# Biaxial strain in the (001) plane needed for a target volume per atom in La2Bi (I4/mmm)

The question is which biaxial strain in the (001) plane brings the volume per atom of La2Bi (I4/mmm) to 32.677 Å³, within 0.050 Å³. It is answered with PBEsol in Quantum ESPRESSO 7.5. Values are available at 0, +0.75, +1.5 and +2.25 %. Other settings have no entries.

The first run, at +0.75 %, gives 32.996 Å³.

So far the result is too high. We know that stretching a crystal usually gives it more volume. This points to 0 %, which gives 32.662 Å³.

This matches the target of 32.677 Å³ within the tolerance. The search stops after two runs.

By interpolation between the runs, the value 32.677 Å³ lies at about +0.034 %.